LiAlO2 (R-3m): search over strain along [0001] under uniaxial stress for a target minimum optical phonon frequency

The question was at which strain along [0001] under uniaxial stress the minimum optical phonon frequency of LiAlO2 (R-3m) came to 288 cm⁻¹, within 2 cm⁻¹. This was answered by rigid-ion Morse calculations in LAMMPS. Runs were possible only at -0.5, 0, +0.5 and +1 %.

Run 1 was made at 0 % and gave 298 cm⁻¹. Since the value was too high and one run gave no direction, the next run was placed at -0.5 %. Result: 305 cm⁻¹. The last two results, joined by a straight line, put the target near +0.71 %. The next run was at +0.5 %, the closest available, and gave 291 cm⁻¹. The change went toward the target but did not reach it. A run further on, at +1 %, gave 283 cm⁻¹. No setting met the target of 288 cm⁻¹. The neighbouring settings +0.5 % and +1 % bracketed it, but neither result was within the tolerance. The closest was +0.5 %, with 291 cm⁻¹. A straight line between the two results reached the target at about +0.69 %.